**Identification of a crystal of prescribed lattice parameter c among crystals of space group Cm**

Among 10 crystals of space group Cm, a crystal with a lattice parameter c of 5.5731 Å (tolerance 0.0500 Å) is sought. Candidates are calculated one after the other with HISS using the unnamed code.

Each candidate is listed with its mean atomic mass, which is known beforehand.

```
candidate    mean atomic mass (u)
LaY3O6                       50.2
B2AsP                        31.9
ScZnCuSe3                    68.5
CdCu2PbTeS3                  83.8
B4As3P                       37.4
ZnGaCuSe3                    72.6
B4AsP3                       26.4
ZnInCuSe3                    80.1
ZnAlCuSe3                    65.5
CdAu2PbTeS3                 117.2
```

The choice is guided by earlier results for crystals of space group Cm, in which the lattice parameter c is mostly larger where the mean atomic mass is higher. The first candidate is B4As3P, and its lattice parameter c comes out as 5.7176 Å. Too high a value calls for a lower mean atomic mass, and B2AsP, with 31.9 u, is calculated next, yielding 5.6437 Å. A straight line through the last two results puts the target at a mean atomic mass of about 26.6 u. Of the remaining candidates, B4AsP3 comes nearest (26.4 u) and gives 5.5695 Å. For B4AsP3, 5.5695 Å is found, which satisfies the target. In all, three runs were required.